Which strain along [001] under uniaxial stress puts the mean nearest-neighbour distance of Hf4N3 (I4/mmm) where I want it

Question for this entry: at which strain along [001] under uniaxial stress does the mean nearest-neighbour distance of Hf4N3 (I4/mmm) come to 2.203 Å (within 0.001 Å)? I answer it with PBEsol runs in Quantum ESPRESSO. The settings open to me are -1.5, -0.75, 0, +0.75 and +1.5 %, and nothing else.

I started at 0 % and got 2.208 Å.

The current value is too high, and stretching a crystal usually moves its atoms apart. That points me to -0.75 %, which came out at 2.203 Å.

That matches 2.203 Å within tolerance. Done.